I want to find the pressure at which Pb2NCl (R-3m) has a mean nearest-neighbour distance of 2.6875 Å, within 0.0020 Å. For this I use r2SCAN in VASP 6.6.1. For this question I work with the settings 0, 1, 2 and 3 GPa only, because those are the ones at which a run can be done.

To start, I take 0 GPa and get 2.7128 Å.

The current result is too high. I use the fact that pressure usually brings the atoms closer together, so 2 GPa is the natural next step. It gives 2.6881 Å.

That meets the target 2.6875 Å within the tolerance, and I stop.